# Screening films with (110) faces that contain nitrogen for a target surface energy

The question addressed is which of 11 films with (110) faces that contain nitrogen reaches a surface energy of 2.49 J/m², within 0.09 J/m². The surface energy is obtained candidate by candidate from PBEsol calculations in VASP. Earlier calculations provide the mean nearest-neighbour distance for every candidate, as given in the following table.

```
candidate       crystal structure   film  mean nearest-neighbour distance (Å)
YN(110)                 rock salt  3.4 Å                               2.1448
BaLi4N2(110)             I4_1/amd  4.1 Å                               2.0023
Ta2N(110)                I4_1/amd  7.7 Å                               2.0589
ScAl2InN4(110)               Imma  6.5 Å                               2.0776
Sc4InN5(110)               I4/mmm  4.5 Å                               2.1381
LiZnN(110)           half-Heusler  5.2 Å                               2.0337
YAl2N3(110)                Cmc2_1  5.0 Å                               1.8985
Sc3Ga2N5(110)              I4/mmm  6.6 Å                               2.1200
BN(110)               zinc blende  7.7 Å                               1.5103
BC2N(110)                  P222_1  7.7 Å                               1.4411
CuSi2N3(110)               Cmc2_1  9.5 Å                               1.7352
```

Since earlier results for films with (110) faces that contain nitrogen show a lower surface energy mostly where the mean nearest-neighbour distance is larger, the candidates are chosen with this in view. For LiZnN(110), the first candidate, the surface energy comes out as 1.22 J/m². As the result falls short of the target, the next candidate should have a smaller mean nearest-neighbour distance. CuSi2N3(110), at 1.7352 Å, is chosen and yields 1.60 J/m². Since the result is too low, the search moves to a smaller mean nearest-neighbour distance. The candidate BN(110), whose mean nearest-neighbour distance is 1.5103 Å, gives 3.16 J/m². On the basis of the results so far and the rule that guided the search, the wanted crystal should have a mean nearest-neighbour distance between 1.5103 Å and 1.7352 Å. None of the remaining untried candidates lies in that range, so the search ends here without a match. The closest result was that of BN(110), with 3.16 J/m².